## Which of the films that contain hydrogen has the wanted electron affinity

Using PBE in VASP, we calculate the electron affinity of 12 films that contain hydrogen one at a time until one reaches 1.205 eV, within 0.100 eV. Each candidate has already had its band gap calculated, and these earlier results are summarised below.

| candidate | crystal structure | film | band gap (eV) |
|---|---|---|---|
| LiCuH2(110) | I-42d | 7.5 Å | 1.6 |
| ScHO2(010) | Pnma | 6.5 Å | 4.2 |
| LiMgH3(11-20) | R3c | 7.4 Å | 3.0 |
| AlH3(11-20) | R-3c | 6.7 Å | 2.3 |
| CaGaGeH(11-20) | P3m1 | 6.2 Å | 0.4 |
| MgH2(100) | rutile | 9.0 Å | 3.4 |
| GdH3O3(0001) | P6_3/m | 9.1 Å | 3.3 |
| Rb3B3H8Cl4(001) | – | 10 Å, Cl at the surface | 1.3 |
| ScH2Cl(11-20) | P6/mmm | 7.1 Å | 1.2 |
| Na4H3F(110) | P4/mmm | 12.0 Å | 3.5 |
| Rb5H4Cl(001) | I4/mmm | 9.3 Å | 2.6 |
| Rb3B3H8F4(001) | – | 10 Å, F at the surface | 5.3 |

Within films that contain hydrogen, those with a larger band gap have in earlier results mostly shown a smaller electron affinity, so the band gap serves as a guide when choosing among the candidates.

Beginning with MgH2(100), we find an electron affinity of 2.658 eV. Since the result is above the target, we turn to a crystal with a larger band gap, namely Rb3B3H8F4(001) (5.3 eV). It gives 1.062 eV. As this falls short, the next choice is ScHO2(010), whose band gap of 4.2 eV is smaller, and its result is 2.002 eV. After three runs, the search stops without finding the crystal it was meant to find. The rule behind the search and the values obtained so far place the wanted band gap between 4.2 eV and 5.3 eV, but no remaining candidate has a band gap in that range. Of the crystals computed, Rb3B3H8F4(001) came closest, with 1.062 eV.